Here's the question: at which share of Ba replaced by Sr does the volume per atom of Ba5Ta2Nb2O15 (P-3m1) reach 13.144 Å³, to within 0.050 Å³? We answer it with PBEsol calculations in VASP. Before guessing, remember that the setting can only be 0, 40, 60, 80 and 100 %, because those are the runs we are able to do.

Our first run is at 40 %, and it returns 13.835 Å³. The result is too high. To find out which way to go, we need a second point, taken at 0 %, and it comes out at 14.236 Å³. Wrong direction. The next run is on the other side, at 60 %, which gives 13.618 Å³. Still short of the target after that step, so the next run goes further, to 100 %. It gives 13.178 Å³. Here the result is inside the tolerance, and the search is done after four runs.